Target: a density of 4.857 g/cm³ for Sc6AlInN8 (Pmmm), within 0.004 g/cm³. The strain along [100] under uniaxial stress is varied. Runs use PET-OMat-S+D3(BJ) in UPET 0.3.1. Runs are available only at -1.5, -0.75, 0, +0.75 and +1.5 %.

First run: 0 %, giving 4.901 g/cm³. The value is too high, and stretching a crystal usually lowers its density. So +0.75 % comes next. It gives 4.880 g/cm³. A linear estimate from the last two runs puts the target at about +1.57 %. The next run is at +1.5 %, the nearest setting. Result: 4.859 g/cm³. This is within the tolerance. The search ends.

For reference, the table repeats all runs in the order they were carried out.

\begin{tabular}{lr}
\hline
strain (\%) & density (g/cm³) \\
\hline
0 & 4.901 \\
0.75 & 4.880 \\
1.5 & 4.859 \\
\hline
\end{tabular}